Biaxial strain in the (11-20) plane and the band gap of Li2GeTeO6 (R3)

The aim is to find the biaxial strain in the (11-20) plane for which Li2GeTeO6 (R3) has a band gap of 3.24 eV, to within 0.01 eV. Calculations with HSE06@PBE, carried out in GPAW, serve this purpose. The crystal structures used in these calculations had previously been relaxed with PBE. For this purpose, computations are limited to the values -1.5, -1, -0.5 and 0 %.

At 0 %, the first run produces a value of 3.13 eV. A result below the target at the outermost setting leaves only one direction open for the search. The calculation proceeds to -0.5 %, which gives 3.20 eV.

Drawing a straight line through the two most recent runs gives an estimate of about -0.79 %. Of the available settings, -1 % lies nearest, and the run there gives 3.27 eV. Between the neighbouring settings -1 % and -0.5 % the computed value passes through the target of 3.24 eV, but neither calculation comes within the tolerance. The best available result is that of -1 %, at 3.27 eV, while a linear estimate between the two places the target near -0.79 %.